Among 17 crystals of three elements, we seek one with a maximum zone-centre phonon frequency without LO shift of 282.34 cm⁻¹ (within 20.00 cm⁻¹). Candidates are calculated singly, with PBE in CP2K, until one meets this. Each candidate's bulk modulus, known from earlier work of this kind, is given in the table that follows.

| candidate | structure | bulk modulus (GPa) |
|---|---|---|
| TaNbC2 | P-6m2 | 250.36 |
| Bi2SeO2 | I4/mmm | 75.27 |
| WSiC2 | P3m1 | 224.41 |
| Al3Sb2As | Imm2 | 54.19 |
| TaVC2 | P4/mmm | 308.59 |
| AlInO3 | R3c | 165.24 |
| CaCd2P2 | P-3m1 | 56.94 |
| TaV3C4 | Pm-3m | 306.66 |
| KAsS2 | R-3m | 44.83 |
| HfNiGe | half-Heusler | 141.92 |
| Sc3CdC | Pm-3m | 92.76 |
| KTlBr2 | P-3m1 | 14.44 |
| NiPtSi | half-Heusler | 186.90 |
| NbPbO3 | cubic perovskite | 177.40 |
| GaAlN2 | P-4m2 | 179.79 |
| Pd8PI | P-4 | 116.28 |
| CdPtPb | P4/nmm | 71.70 |

Among crystals of three elements, a higher bulk modulus has mostly gone together with a higher maximum zone-centre phonon frequency without LO shift in earlier results, and this is used to choose among the candidates.

Starting with Al3Sb2As, we obtain a maximum zone-centre phonon frequency without LO shift of 335.11 cm⁻¹. Since the value exceeds the target, the next candidate should have a lower bulk modulus. This is KAsS2, at 44.83 GPa, which yields 271.35 cm⁻¹. That matches the target, 282.34 cm⁻¹, and the search ends here.